### Screening crystals that contain lanthanum for a specified bulk modulus

Which of 13 crystals that contain lanthanum has a bulk modulus of 64.2 GPa, within 5.0 GPa? To find out, the bulk modulus was calculated for one candidate after another with SevenNet-l3i5 in SevenNet. The following table shows the formation energy of each candidate, which was obtained in earlier calculations.

```
candidate,formation energy (eV/atom)
La3TiAl2O9 (P4/mmm),-3.26
LaSc2S3 (Immm),-1.95
RbLaZr2S6 (P4/mmm),-1.57
LaTaN2F2 (Cmc2_1),-2.22
LaMg7 (P4/mmm),-0.02
LaZn2B (P6_222),-0.14
La2MgSiO6 (P4/mmm),-3.01
La2ScInO6 (C2/m),-3.00
LaYScAlO6 (R3),-3.37
LaLuAl2O6 (P4/mmm),-3.22
LaTi2SbO6 (Cm),-2.61
LaYSi2O7 (C2/c),-3.19
LaLuF6 (P2/m),-4.13
```

In earlier results for crystals that contain lanthanum, the formation energy and the bulk modulus mostly move in opposite directions, with a higher formation energy going with a lower bulk modulus, and this guided the choice.

For the first candidate, La3TiAl2O9, the bulk modulus is 194.1 GPa. Since the result is too high, I moved to LaZn2B, whose formation energy is higher at -0.14 eV/atom, and this gives 67.0 GPa. The result is within the tolerance of the target, which means this is the crystal being looked for. The search took two runs.